### Finding the pressure that gives LiBiO3 (R-3c) a chosen minimum direct gap

For LiBiO3 (R-3c), the aim is a minimum direct gap of 0.96 eV, within 0.01 eV. The pressure is varied, and each setting is calculated with PBEsol in the unnamed code. Calculations are available only at 0, 2.5, 5 and 7.5 GPa.

The search begins at 2.5 GPa, which yields 0.90 eV. This value is too low. One run does not show which way to move, so a second run is made at 7.5 GPa. It gives 1.04 eV. The last two runs define a straight line that meets the target at roughly 4.6 GPa. The setting 5 GPa lies closest to this. It gives 0.97 eV. This meets the target of 0.96 eV within the tolerance. Three runs were needed in total.